Which share of P replaced by Sb gives In4AsP3 (P-43m) a maximum zone-centre vibration frequency of 311 cm⁻¹, within 6 cm⁻¹? Runs with PET-OMAD-S in UPET are used to find it. Runs are available only at 0, 33.3, 66.7 and 100 %.

The first setting is 66.7 %. It gives 280 cm⁻¹. This is below the target. A second run at 33.3 % is needed to see the trend. It gives 291 cm⁻¹. The step went the right way. It did not reach the target, so 0 % is next. It gives 313 cm⁻¹. No further runs are needed. The tolerance is met.